At which biaxial strain in the (0001) plane does the minimum direct gap of GaAlAs2 (P3m1) equal 0.67 eV, within 0.01 eV? Calculations with PBE in VASP settle it. The structures used here come from an earlier relaxation with PBEsol. Only -1.5, -0.75, 0, +0.75 and +1.5 % can be used. Other settings are not available for runs.

The opening run uses 0 %. It yields 0.83 eV. That is too high. The direction is not yet known. A second run goes at -1.5 %. It gives 0.95 eV. The last two runs define a straight line. It meets the target near +2.00 %. The run is made at +1.5 %, the nearest setting, and gives 0.67 eV. This is within the tolerance. The search ends.